At which shear strain between [11-20] and [1-100] does the band gap of CsCdBr3 (P6_3/mmc) come to 4.920 eV, to within 0.009 eV? This is answered here by GLLB-SC calculations using GPAW 26.7.0. Prior to these calculations, all structures were relaxed using PBEsol. Calculations are available only at the settings 0, +1.8, +3.6 and +5.4 %.

The search is begun at 0 %, where 5.036 eV is found. At the outermost setting used in the first run, the value came out too high, which leaves only the settings on one side. Of these, +1.8 % is taken next and gives 4.980 eV. The last two runs, joined by a straight line, put the target at roughly +3.7 %. The run is made at +3.6 %, the nearest available setting, and gives 4.920 eV. Accordingly, +3.6 % is the setting sought, with a value of 4.920 eV.